We ask at which pressure the c-axis phonon-limited resistivity at 300 K of ZrH2 (I4/mmm) reaches 8.6 μΩ cm, within 0.2 μΩ cm, and answer this with calculations using PBEsol in the unnamed code. Runs are available at 0, 4, 8 and 16 GPa and at no other settings.

The search starts at 0 GPa, where the result is 12.3 μΩ cm. With the first run at the edge of the range and its value too high, every remaining candidate lies on one side. The search turns to 4 GPa and obtains 10.9 μΩ cm. The linear estimate from the last two runs points to about 10.6 GPa. We run the nearest available setting, 8 GPa, and obtain 10.0 μΩ cm. A straight line through the last two runs reaches the target at about 14.2 GPa. The nearest available setting is 16 GPa, and it gives 8.6 μΩ cm. The value now falls within the tolerance, which ends the search after four runs.

The table below lists every run described above, in the order in which it was made.

```
pressure (GPa)	c-axis phonon-limited resistivity at 300 K (μΩ cm)
0	12.3
4	10.9
8	10.0
16	8.6
```